Screening crystals of space group P-6m2 by transverse speed of sound

We search 8 crystals of space group P-6m2 for one with a transverse speed of sound of 4.099 km/s, within 0.060 km/s. Each candidate is calculated in turn with MACE-MPA-0 in MACE.

For guidance, the table below gives the known mean atomic mass of each candidate.

```
candidate  mean atomic mass (u)
TaVBe2C2                  45.66
Mn6NiIr                   72.57
Mn6PdIr                   78.53
NbVC2                     41.97
MnCoRh6                   91.42
MnFe2Co                   56.39
Sc5GaN6                   31.55
Mn6PtIr                   89.62
```

For crystals of space group P-6m2, earlier results suggest that as the mean atomic mass rises, the transverse speed of sound tends to fall. That helps in choosing which candidate to try.

1. Our first choice is MnFe2Co, with a result of 2.806 km/s.
2. Too low, so we pick a lower mean atomic mass. For Sc5GaN6, with 31.55 u, we get 4.328 km/s.
3. From the last two results, a linear estimate suggests a mean atomic mass of about 35.29 u. We take NbVC2, the nearest remaining crystal at 41.97 u, and get 4.116 km/s.

This is the crystal we were after, which ends the search after three runs.